Finding the biaxial strain in its plane that gives PbO (single layer) a wanted mean nearest-neighbour distance

The task is to find the biaxial strain in its plane at which the mean nearest-neighbour distance of PbO (single layer) reaches 2.316 Å, within 0.001 Å. We answer it with PBEsol calculations in GPAW. Calculations are available only at 0, +0.5, +1 and +1.5 %, so the answer has to be chosen from among these settings.

The search opens with a run at 0 %, which gives 2.312 Å. As the value we have is too low, we use the fact that stretching a crystal usually moves its atoms apart to decide where to go next. This points to +1 %, for which the calculation gives 2.321 Å. Taking the last two runs as points on a straight line puts the target at roughly +0.44 %. Running at +0.5 %, as near to that as the settings allow, gives 2.316 Å. This meets the target of 2.316 Å within the tolerance, which ends the search.